On the biaxial strain in the (001) plane at which Ge2SnN4 (Imma) attains a prescribed band gap

We seek the biaxial strain in the (001) plane at which Ge2SnN4 (Imma) attains a band gap of 1.665 eV, within 0.020 eV, using HSE06@PBE calculations in GPAW. Before these calculations, the structures were relaxed using PBE. Calculations are, however, available only at -0.75, 0, +0.75 and +1.5 %, so the answer must be drawn from these settings alone.

The first run, at +0.75 %, gives 1.406 eV.
The value falls short of the target. Since one run alone does not reveal the direction of change, a further calculation is performed at +1.5 %, yielding 1.275 eV.
Taking the last two results to lie on a straight line gives an estimate of about -0.73 %, and the run is made at the nearest available setting, -0.75 %. It gives 1.671 eV.
The result lies within the tolerance, so no further runs are needed.